The question is which strain along [001] under uniaxial stress brings the transverse strain of BaSrTi2O6 (P4/mmm) to -0.178 %, within 0.040 %. Calculations with PBE in VASP 6.6.1 answer it. Runs are available only at -1.5, -0.75, +0.75 and +1.5 %.

At +1.5 % the result is -0.365 %. A crystal that is stretched in one direction usually shrinks across it. With the value too low, the next run uses -0.75 % and gives 0.191 %. By a linear estimate the target lies at about +0.74 %. The next run is at the nearest available setting, +0.75 %: -0.185 %. This meets the target of -0.178 % within tolerance, so no further runs are needed.